Which of the crystals that contain aluminium has the Young's modulus we want?

Our task is to find, among 11 crystals that contain aluminium, a crystal whose Young's modulus is 111 GPa, within 7 GPa. We use revPBE in the unnamed plane-wave code and calculate one candidate after another. Here is the mean nearest-neighbour distance for each candidate, as found in earlier calculations:

<table>
<tr><th>candidate</th><th>structure</th><th>mean nearest-neighbour distance (Å)</th></tr>
<tr><td>ScAlO3</td><td>cubic perovskite</td><td>1.99</td></tr>
<tr><td>AlBiO3</td><td>cubic perovskite</td><td>2.07</td></tr>
<tr><td>Al3As2P</td><td>Cmc2_1</td><td>2.43</td></tr>
<tr><td>BaTaAlPbO6</td><td>F-43m</td><td>2.16</td></tr>
<tr><td>AlAs</td><td>wurtzite</td><td>2.49</td></tr>
<tr><td>Li3Al2GaO6</td><td>C2/m</td><td>2.00</td></tr>
<tr><td>AlSbO3</td><td>cubic perovskite</td><td>2.05</td></tr>
<tr><td>TaAlPb2O6</td><td>Fm-3m</td><td>2.14</td></tr>
<tr><td>AlRuO3</td><td>cubic perovskite</td><td>2.02</td></tr>
<tr><td>AlP</td><td>wurtzite</td><td>2.39</td></tr>
<tr><td>Li3AlGa2O6</td><td>C2/m</td><td>2.02</td></tr>
</table>

To choose well, we use what earlier results show for crystals that contain aluminium, namely that a larger mean nearest-neighbour distance mostly comes with a lower Young's modulus.

The first candidate is AlBiO3, which gives 273 GPa.

Since the result is too high, the next candidate should have a larger mean nearest-neighbour distance. We take AlAs (2.49 Å) and get 96 GPa.

A linear estimate based on the last two results points to a mean nearest-neighbour distance of about 2.45 Å. We pick Al3As2P, whose mean nearest-neighbour distance of 2.43 Å is nearest among the remaining crystals, and get 102 GPa.

Following a straight line through the two latest results, we want a mean nearest-neighbour distance near 2.34 Å. AlP, with 2.39 Å, is the closest one left. It gives 114 GPa.

With 114 GPa for AlP, we have reached the target of 111 GPa, after four runs.